At what pressure does the minimum direct gap of GaP (zinc blende) come to 2.787 eV, within 0.010 eV? To find out, calculations were run with HSE06@PBE in GPAW. The atomic positions and cell shapes were optimized in advance with another method, PBEsol. Calculations are available only at the settings 0, 0.5, 1 and 2 GPa.

The initial run is made at 2 GPa and gives 2.996 eV. First run: extreme setting, value too high. Only the settings on one side remain, so 0.5 GPa comes next. Result: 2.838 eV. A linear estimate from the last two results places the target near 0.02 GPa. The closest setting that can be used is 0 GPa, and it yields 2.784 eV. Since this value is within the tolerance of the target value, no further runs are needed.